A search over strain along [0001] under uniaxial stress for a target band gap of AlH3 (R-3c)

At which strain along [0001] under uniaxial stress does AlH3 (R-3c) have a band gap of 2.099 eV, within 0.020 eV? We answer this question with PBE calculations in GPAW 26.7.0. The calculations are possible at -2, -1, 0, +1 and +2 % and at no other setting.

The search starts at −1 %, where the result is 2.367 eV. We are above the target but cannot yet tell which way to go, so we run at +1 % as well. This gives 2.195 eV. We fit a straight line to the last two runs and find the target at roughly +2.1 %. Running at +2 %, the nearest available setting, gives 2.095 eV. The search stops here, with three runs in total, because this value matches 2.099 eV closely enough.